At what strain along [001] under uniaxial stress does the minimum direct gap of HfO2 (P4_2/nmc) come to 7.465 eV, within 0.007 eV? Calculations with DD-RSH-CAM in VASP 6.6.1 will settle this. Before these calculations, the structures had been relaxed with a different method, HSE06. The calculations are limited to a fixed set of settings, namely 0, +1.5, +3 and +4.5 %, and no values in between are available.

We begin at 0 % and obtain 7.399 eV. The first run used a setting at one end of the available range, and its value came out too low. Only settings on one side remain, so the next run uses +3 %. It gives 7.442 eV. A linear estimate from the last two runs puts the target at roughly +4.6 %. The nearest setting is +4.5 %, which gives 7.479 eV. Between the neighbouring settings +3 % and +4.5 % the result passes the target of 7.465 eV, yet neither run falls within the tolerance. The best we have is +4.5 %, which gives 7.479 eV. If we interpolate linearly, the target corresponds to about +3.9 %.